The volume per atom of NaMoO2 (R-3m) as a function of biaxial strain in the (0001) plane

Using PBE in CP2K, I searched for the biaxial strain in the (0001) plane that brings the volume per atom of NaMoO2 (R-3m) to 10.92 Å³, within 0.03 Å³. The available settings are -1.2, 0, +1.2 and +2.4 %. No runs are possible between or beyond these values.

My first run was at 0 %. It gave 10.54 Å³. The value so far is too low. Since stretching a crystal usually gives it more volume, I moved to +2.4 %, which gave 10.91 Å³. Since this lies within the tolerance, no further runs were needed. The search took two runs in total.